Worked exercise: using PBEsol in ABINIT, determine the thickness of a hydrogen-capped film with (111) faces for which the band gap of Si (diamond) equals 1.3 eV to within 0.1 eV. We are restricted to the settings 6.3, 9.4, 12.6 and 15.7 Å, since runs are possible at these and at no others.

We begin at 9.4 Å and obtain 1.0 eV.
The value is below the target. One run alone does not show the direction to move in, so we try 6.3 Å next and obtain 1.3 eV.
We are within the tolerance, so the search is complete.